For Ti (hcp) I wanted the biaxial strain in the (0001) plane at which the density reaches 4.702 g/cm³, within 0.010 g/cm³. I searched for it with spline MEAM calculations in LAMMPS. The available settings are -3.6, -2.4, -1.2 and 0 %. No runs are possible between or beyond these values.

I started at 0 %, which gave 4.569 g/cm³.

At this point the result was too low. It is known that stretching a crystal usually lowers its density, and that told me which side to search on. The next setting was −2.4 %, with a result of 4.702 g/cm³.

Since this lies within the tolerance, no further runs were needed. The search took two runs in total.